The task is to find, among 13 crystals of space group Cmcm, a crystal whose minimum direct gap is 8.6 eV, within 0.2 eV. Each candidate is calculated in turn with PBE as implemented in VASP.

The table below lists the known mean atomic mass of every candidate.

| candidate | mean atomic mass (u) |
|---|---|
| K2AuP | 76.5 |
| NbAsO4 | 38.6 |
| LiTaO3 | 47.2 |
| TaNbO5 | 50.6 |
| MgZr2O5 | 35.8 |
| Al2SiO5 | 20.3 |
| CsAuSe | 136.3 |
| SrMgTeO | 63.9 |
| ZnPtO3 | 61.7 |
| CuBF4 | 25.1 |
| WO3 | 58.0 |
| Zn3Se2S | 64.4 |
| LiBF4 | 15.6 |

The choice of the next candidate follows a tendency seen in earlier results for crystals of space group Cmcm, where a higher mean atomic mass mostly goes with a smaller minimum direct gap. We start with NbAsO4, which gives 1.4 eV. The value falls short of the target, so we turn to a lower mean atomic mass and calculate Al2SiO5 (20.3 u), which yields 5.5 eV. The result lies below the target. Moving to a lower mean atomic mass, we calculate LiBF4 (mean atomic mass 15.6 u) and find 8.5 eV. The search thus ends with this crystal, which meets the target within the tolerance.